For ThCoSn (P-62m), the share of Sn replaced by Pb is sought at which the lattice parameter a equals 7.460 Å to within 0.006 Å. The runs are done with PET-OMat-S in UPET. The available settings are limited to 0, 33.3, 66.7 and 100 %.

Starting at 66.7 % gives a value of 7.414 Å. With the result too low and only one run so far, a second is made at 100 %: 7.458 Å. The value is close enough to the target, so no further run is needed. The search took two runs.